Cs2O (R-3m) and strain along [0001] under uniaxial stress: a step-by-step search for a wanted transverse strain

The task is to find the strain along [0001] under uniaxial stress at which Cs2O (R-3m) has a transverse strain of -0.033 %, give or take 0.007 %. We use BLYP in SIESTA and try one setting after another. Only -2, -1, +1 and +2 % are available as settings for the runs, and any answer must be chosen from among them.

At -1 %, the starting point of the search, the result is 0.067 %. With a value that is too high, we can use what physics tells us to pick the next setting. In this case a crystal that is stretched in one direction usually shrinks across it, which points toward +1 %, and that setting gives -0.005 %. If we draw a straight line through the two most recent results, it meets the target near +1.8 %. We therefore run at +2 %, the closest available setting, and get -0.030 %. That result is close enough to the target, -0.033 %, and the search ends after three runs.